Calculations with PBEsol in Quantum ESPRESSO were used to find at which share of Cs replaced by Na the mean nearest-neighbour distance of CsF (rock salt) came to 2.751 Å, within 0.030 Å. Runs were possible only at 0, 25, 50, 75 and 100 %.

The starting point was 0 %, where the value came out as 2.972 Å. Starting from an extreme setting gave a value that was too high. With every remaining setting on one side, 50 % was tried next, and the result was 2.763 Å. This met the target within the tolerance. In all, two runs were made.